For GaCuTeSe (Cc), the biaxial strain in the (100) plane was sought at which the volume per atom equalled 26.16 Å³ to within 0.05 Å³. The volume per atom was calculated with PBE using GPAW 26.7.0. No settings other than -1, 0, +1 and +2 % could be used for the runs.

The first run, at 0 %, gave 25.42 Å³.

The current value was too low, and because stretching a crystal usually gives it more volume, the search turned to the side this implied. At +2 % the result was 26.13 Å³. This met the target of 26.16 Å³ within the tolerance, and no further runs were made.